# Pressure required for a target volume per atom in NaNO2 (Imm2)

This memo describes a search for the pressure at which NaNO2 (Imm2) has a volume per atom of 10.29 Å³, within 0.10 Å³. Each run is a calculation with PBEsol+D3 in SIESTA. Runs are possible at 0, 2.5, 5 and 10 GPa and at no other setting.

A first run at 0 GPa gives 12.88 Å³. The value so far is too high. Since pressure lowers the volume per atom, the next run moves to 5 GPa, which gives 11.25 Å³. A straight line through the last two runs reaches the target at about 7.9 GPa. The nearest available setting is 10 GPa, which gives 10.35 Å³. The value falls within the tolerance of the target, which completes the search in three runs.